## Searching crystals of space group P6_3/mcm that contain silicon for a target density

Target: a density of 8.153 g/cm³, within 0.300 g/cm³, among 14 crystals of space group P6_3/mcm that contain silicon. Candidates were calculated one by one with PBEsol in VASP 6.6.1.

Each candidate's mean atomic mass, already known, is given below.

| candidate | mean atomic mass (u) |
|---|---|
| Ti5Si3 | 40.45 |
| Ti3W2Si3 | 74.44 |
| Ta5Si3 | 123.63 |
| Mn5Si3 | 44.87 |
| Hf3W2Si3 | 123.43 |
| Ti5Si3C | 37.29 |
| Zr5SiSn3 | 93.37 |
| Hf5Si3 | 122.09 |
| Ti3V2Si3 | 41.22 |
| Fe5Si3 | 45.44 |
| Nb5Si3 | 68.60 |
| La5Si3 | 97.35 |
| V5Si3 | 42.37 |
| Zr3W2Si3 | 90.70 |

Among earlier results for crystals of space group P6_3/mcm that contain silicon, those with a higher mean atomic mass mostly have a higher density, which guides the choice here.

First up is Ta5Si3: its density comes out at 13.029 g/cm³.

The result is above the target, so we moved to Nb5Si3, whose mean atomic mass is lower at 68.60 u. It gives 7.159 g/cm³.

The last two results, taken on a straight line, point to a mean atomic mass near 77.92 u. Next is Ti3W2Si3, closest at 74.44 u. It gives 8.287 g/cm³.

This is the crystal sought, so the search ends here.